Control of the Fermi velocity of TaNbRu2 (P4/mmm) through the biaxial strain in the (001) plane

This section finds the biaxial strain in the (001) plane that gives TaNbRu2 (P4/mmm) a Fermi velocity of 4.5 ×10⁵ m/s, within 0.1 ×10⁵ m/s. All runs used PBE as implemented in CP2K 2026.2. Only -3.6, -2.4, -1.2 and 0 % are available as settings for the runs.

The first run, at 0 %, gives 3.9 ×10⁵ m/s. Since the first run used an extreme setting and came out too low, the search could only continue in one direction. -1.2 % was next and gave 4.1 ×10⁵ m/s.

From a straight line through the last two results, the target lies at about -3.6 %. At -3.6 %, the closest setting, the value is 4.5 ×10⁵ m/s. This lies within the tolerance, which ends the search after three runs.